The aim is a band gap of 0.73 eV for GaAlAs2 (P3m1), within 0.01 eV, by changing the biaxial strain in the (0001) plane. Each setting was calculated with PBEsol, using GPAW. Since the calculations can only be done at -1.5, -0.75, 0, +0.75 and +1.5 %, the question really comes down to which of these settings gets closest.

I started at 0 %, which gives 0.81 eV. This is above the target. With only one point it is not clear in which direction to move, so I tried -0.75 % next, which gives 0.87 eV.

The last two points, joined by a straight line, hit the target at about +1.00 %. The nearest setting to that is +0.75 %, which comes out at 0.73 eV. This is close enough to the target of 0.73 eV, and the search ends after three runs.

Below are all the runs described above, listed in the order I made them.

| strain (%) | band gap (eV) |
|---|---|
| 0 | 0.81 |
| -0.75 | 0.87 |
| 0.75 | 0.73 |